Calculations with SevenNet-l3i5 in SevenNet are used to find the biaxial strain in the (10-10) plane for which SiGe13 (R3m) attains a volume per atom of 22.7 Å³, to within 0.1 Å³. The settings considered here are restricted to -3, -1.5, 0, +1.5 and +3 %.

The search is begun at 0 %, where 23.5 Å³ is found. It is known that stretching a crystal usually gives it more volume. With the current value too high, the calculation was therefore repeated at −1.5 %, which yielded 23.1 Å³.

A straight line through the last two runs reaches the target at about −3.0 %. The nearest available setting, −3 %, gives 22.7 Å³. The result is therefore sufficiently close to the target of 22.7 Å³, and no further runs were needed.